**Which of the crystals of space group P6_3/mmc reaches the wanted electronic permittivity**

This search goes through 9 crystals of space group P6_3/mmc to find an electronic permittivity of 4.3, within 0.1. One candidate is calculated at a time, using PBE in VASP 6.6.1.

Known values of the band gap, from earlier calculations, are listed for each candidate below.

| candidate | band gap (eV) |
|---|---|
| LiAgF2 | 1.7 |
| CuScO2 | 2.4 |
| LiBeAs | 1.3 |
| YCuO2 | 2.6 |
| CaReH9 | 3.3 |
| LiAlO2 | 3.9 |
| BaLiPdH3 | 1.3 |
| Mg2In2O5 | 1.4 |
| Cs3ClO | 1.7 |

In crystals of space group P6_3/mmc, as earlier results show, the electronic permittivity mostly falls as the band gap rises: a larger band gap goes with a lower electronic permittivity. This guides the search.

1. CuScO2 is calculated first. The result is 5.9.
2. Since the value is too high, CaReH9 is chosen next for its larger band gap, 3.3 eV. It gives 4.3.

That matches the target of 4.3, so this is the crystal sought. The search stops here.